# Choosing the pressure that gives TiAl (P4/mmm) a target c-axis Drude plasma energy

We search for the pressure that gives TiAl (P4/mmm) a c-axis Drude plasma energy of 4.651 eV within 0.010 eV. The c-axis Drude plasma energy is calculated with PBE in GPAW. Only the settings 0, 1.5, 3 and 6 GPa are available for calculation.

At 0 GPa, the first run yields 4.454 eV.

A value that is too low at the end of the range leaves only one direction open. This was the case for the first run. The next run used 1.5 GPa. The calculation gave 4.504 eV.

A straight line through the last two runs reaches the target at about 5.9 GPa. The nearest available setting is 6 GPa, which gives 4.647 eV.

The target is met within the tolerance. The search ends with this run.